### Screening crystals of two elements for a target band gap

The task is to find, among 12 crystals of two elements, a crystal whose band gap is 1.0 eV within 0.2 eV. Each candidate is calculated in turn with HSE06@PBE, using GPAW. All geometries were taken from earlier relaxations with rev-vdW-DF2.

The table lists the candidates together with their mean atomic masses, which are already known.

<table>
<tr><th>candidate</th><th>structure</th><th>mean atomic mass (u)</th></tr>
<tr><td>TlF</td><td>P4/nmm</td><td>112</td></tr>
<tr><td>GeF2</td><td>P2_12_12_1</td><td>37</td></tr>
<tr><td>HF</td><td>Cmc2_1</td><td>10</td></tr>
<tr><td>PbF2</td><td>Pnma</td><td>82</td></tr>
<tr><td>GaN</td><td>P-6m2</td><td>42</td></tr>
<tr><td>GeS</td><td>R3m</td><td>52</td></tr>
<tr><td>ZnCl2</td><td>R-3m</td><td>45</td></tr>
<tr><td>SnC</td><td>P-6m2</td><td>65</td></tr>
<tr><td>AlN</td><td>P-6m2</td><td>20</td></tr>
<tr><td>SnO</td><td>Cmce</td><td>67</td></tr>
<tr><td>BN</td><td>P-6m2</td><td>12</td></tr>
<tr><td>LiCl</td><td>I4/mmm</td><td>21</td></tr>
</table>

In earlier results for crystals of two elements, those with a higher mean atomic mass have mostly had a smaller band gap, so we choose candidates with this in mind.

Starting with BN, the calculation gives 5.7 eV. That is too high, so we turn to a crystal with a higher mean atomic mass: SnC, whose mean atomic mass is 65 u. It gives 1.0 eV. This is the crystal that meets the target of 1.0 eV, and we stop after two runs.